Identifying, among crystals of space group Pm, a crystal of given minimum optical phonon frequency

The aim is to identify, among 10 crystals of space group Pm, a crystal whose minimum optical phonon frequency is 62 cm⁻¹ within 5 cm⁻¹. Candidates are calculated sequentially with PET-OMat-S, using UPET 0.3.1.

The candidates and their bulk modulus, known from earlier calculations, are as follows.

| candidate | bulk modulus (GPa) |
|---|---|
| Ta3VB4 | 276.9 |
| Zr2HfNbSi4 | 152.3 |
| PdPt2RuSi4 | 175.9 |
| AlIn7Sb2N6 | 41.2 |
| CoNi3B4 | 267.2 |
| Ge3PbTe2SeS | 31.3 |
| Al2AsP | 73.9 |
| Y4AlGaSb6 | 25.3 |
| Hf2Ti5IrSi8 | 152.4 |
| Co10NiPt5 | 164.5 |

Within crystals of space group Pm, earlier results associate a higher bulk modulus mostly with a higher minimum optical phonon frequency, which guides the choice. The first calculation, for PdPt2RuSi4, gives 71 cm⁻¹. As the result lies above the target, Hf2Ti5IrSi8 is chosen next for its lower bulk modulus of 152.4 GPa. It yields 63 cm⁻¹. The value is within the tolerance of the target, so this is the crystal that was looked for, and two runs were needed.